WC calculations in GPAW 26.7.0, done one candidate at a time, are used to find which of 12 crystals of space group P3m1 that contain nitrogen has a band gap within 0.10 eV of 2.95 eV. The table below gives the volume per atom for each candidate, taken from earlier calculations.

| candidate | volume per atom (Å³) |
|---|---|
| InBN2 | 10.368 |
| GaInN2 | 13.569 |
| InAlN2 | 12.899 |
| ScBN2 | 9.972 |
| ScInPN | 19.117 |
| YScGaN3 | 11.598 |
| AlBN2 | 8.245 |
| GaBPN | 11.925 |
| AlGa2SbN2 | 16.044 |
| AlSiCN | 10.473 |
| GaBN2 | 8.833 |
| MgSnN2 | 14.004 |

Among crystals of space group P3m1 that contain nitrogen, a larger volume per atom has mostly gone with a smaller band gap in earlier results. This guides which candidate to try next.

1. We start with ScInPN, which gives 0.59 eV.
2. This is too low, so we move to a crystal with a smaller volume per atom: MgSnN2, with 14.004 Å³. It gives 0.00 eV.
3. MgSnN2 does not follow the rule of thumb, since its result lies further from the target. So the volume per atom is not all that counts, and the search continues. Since the result is below the target, the next candidate should have a smaller volume per atom. We choose AlBN2 (8.245 Å³), which gives 4.05 eV.
4. A linear estimate from the last two results places the target near a volume per atom of 9.809 Å³. The nearest remaining candidate is ScBN2 (9.972 Å³), which yields 1.96 eV.
5. From a straight line through the two most recent results, the target corresponds to a volume per atom of about 9.154 Å³. The closest remaining crystal is GaBN2 (8.833 Å³), with a result of 2.99 eV.

That is within the tolerance, so the search ends with this crystal.